The question addressed here is at which strain along [001] under uniaxial stress the minimum direct gap of BaSnP2O8 (C2/m) comes to 3.940 eV, allowing a deviation of 0.005 eV. Calculations with PBEsol, run in Quantum ESPRESSO 7.5, are used to answer it. Runs can be carried out at 0, +0.8, +1.6 and +2.4 % and at no other settings.

The search begins at +1.6 %, where the result is 3.976 eV. Being too high, this first value calls for a second run to find the direction. At 0 % the result is 4.037 eV.

According to a linear estimate based on the last two runs, the target is reached at about +2.54 %. The nearest available setting is +2.4 %, where the result is 3.943 eV. The result falls within the tolerance around the target 3.940 eV, which ended the search after three runs.

The runs described above are summarised in the table that follows, listed in the order in which they were run.

```
strain (%),minimum direct gap (eV)
1.6,3.976
0,4.037
2.4,3.943
```